The question was which of 11 films with (100) faces had an electron affinity of 2.58 eV, within 0.10 eV. We calculated the electron affinity one candidate at a time, with PBEsol in Quantum ESPRESSO.

Each candidate had a band gap from previous calculations. These values are listed below.

| candidate | crystal structure | film | band gap (eV) |
|---|---|---|---|
| GaCu2BS4(100) | I-4 | 12.7 Å | 1.164 |
| Ga3In2As4P(100) | I-4m2 | 4.1 Å | 1.210 |
| HfO2(100) | I4_1/amd | 7.9 Å | 4.225 |
| SnPb4Se5(100) | I4/mmm | 4.3 Å | 1.309 |
| Na5Br2Cl3(100) | C2/m | 9.1 Å | 4.359 |
| Hg5SeS4(100) | I-4m2 | 8.4 Å | 0.613 |
| ZrO2(100) | Pca2_1 | 5.3 Å | 3.751 |
| Rb2CdCl4(100) | I4/mmm | 5.2 Å | 3.546 |
| AlGaInAs3(100) | Imm2 | 8.2 Å | 0.901 |
| Zr2SeO3(100) | – | 10 Å, Se at the surface | 0.617 |
| KLaC2O6(100) | Pmn2_1 | 5.1 Å | 3.595 |

Among films with (100) faces, a larger band gap had mostly gone with a smaller electron affinity in earlier results. We used this to choose. We started with ZrO2(100). It gave 3.61 eV. Too high. The next candidate needed a larger band gap. Na5Br2Cl3(100) had 4.359 eV and gave 2.04 eV. A linear estimate placed the target at a band gap of about 4.150 eV. Among the remaining crystals, HfO2(100) was closest at 4.225 eV. It came out at 2.53 eV. That result lay within the tolerance. This was the crystal looked for, found after three runs.